A Grüneisen parameter target and a screen of crystals that contain zinc

Here the task is to pick, out of 12 crystals that contain zinc, one whose Grüneisen parameter is 1.707, within 0.040. Each candidate is run separately with PBEsol in VASP.

For each candidate, the shear modulus is available from earlier calculations:

```
candidate     structure  shear modulus (GPa)
MgZnSn     half-Heusler                25.11
ZnGaInSe4           I-4                21.76
ZnCdTeSe           Pmm2                18.97
ZrZn          CsCl type                49.72
MgZnHgTe3          P3m1                14.88
LuZn          CsCl type                41.88
Mg3ZnO4           P-43m                44.16
ZnCdTe2             R3m                17.82
K4ZnAs2            R-3m                 7.93
ZnCd3Te4          P-43m                16.19
VZn3         Cu3Au type                75.04
LuZnSn     half-Heusler                27.02
```

To pick the next candidate, it helps that earlier results for crystals that contain zinc show the Grüneisen parameter mostly rising with the shear modulus: a higher shear modulus tends to mean a larger Grüneisen parameter.

The first candidate is ZrZn, and its Grüneisen parameter comes out as 1.489.

The value falls short, so the choice falls on VZn3, which has a higher shear modulus of 75.04 GPa. It gives 1.708.

It falls within the tolerance, so the crystal has been found.